A search over the strain along [100] under uniaxial stress for the transverse strain of OsP2 (Pnnm)

The transverse strain of OsP2 (Pnnm) depends on the strain along [100] under uniaxial stress, and the task is to find the setting at which it equals -0.455 % within 0.050 %. All calculations use LDA in VASP. It should be kept in mind that the runs are restricted to the settings -2, -1, +1 and +2 %.

At -1 %, the first run gives a value of 0.297 %. So far the value is too high. Since a crystal that is stretched in one direction usually shrinks across it, the next setting should lie on the side that corrects this, and +1 % was chosen. It gave -0.282 %. A straight line through the last two results reaches the target at about +1.6 %. The nearest available setting is +2 %, which gives -0.554 %. Since the target of -0.455 % falls between the results for +1 % and +2 %, and these are neighbouring settings, no setting in between is available to try. Neither result is within the tolerance, so the search stops here. The better of the two is +2 %, with -0.554 %, and interpolating linearly gives about +1.6 % as the point where the target would be met.